### Search over strain along a shortest lattice vector under uniaxial stress for a chosen minimum direct gap of Ga2TeSe (single layer)

Which strain along a shortest lattice vector under uniaxial stress gives Ga2TeSe (single layer) a minimum direct gap of 1.254 eV, within 0.009 eV? Each run is a PBE calculation in GPAW. Runs are limited to 0, +1.5, +3 and +4.5 %.

First run at +4.5 %: 1.061 eV. The first run used a setting at one end of the available range, and its value came out too low. Only settings on one side remain, so the next run uses +3 %. It gives 1.118 eV. The last two points put the target near -0.6 % on a straight line. Run at 0 %, the nearest available, gives 1.248 eV. This meets the target within the tolerance, and no further runs are needed.